The question: which of 13 crystals that contain nickel has a volume per atom of 12.1 Å³, within 0.2 Å³? We calculate the volume per atom with PET-OMat-S in UPET, one candidate at a time. The table below gives the mean atomic mass of each candidate, which is known beforehand.

| candidate | mean atomic mass (u) |
|---|---|
| CoNi2Cu (P-6m2) | 60 |
| InNi2Au2Pd2Ge (P3m1) | 114 |
| Co2Ni2PdPt (P3m1) | 89 |
| Ni5RhMo2 (Amm2) | 74 |
| NbAlNiCu (P4mm) | 61 |
| YNiPb3 (Cmmm) | 154 |
| NiCu2Ag (I-4m2) | 73 |
| Ni3Pd (P-3m1) | 71 |
| MnFeCo2Ni4 (C2/m) | 58 |
| CoNiSi (Pnma) | 49 |
| Ni2W (I4/mmm) | 100 |
| Ni3PtRu4 (P4/mmm) | 97 |
| Fe2Co2NiPd (P3m1) | 66 |

Earlier results give a guide for crystals that contain nickel: when the mean atomic mass is higher, the volume per atom is mostly larger as well.

The first candidate, Fe2Co2NiPd, comes out at 11.8 Å³.

Too low, so we move to a higher mean atomic mass and try Ni3Pd (71 u), which gives 12.1 Å³.

This is the crystal we were looking for, found after two runs.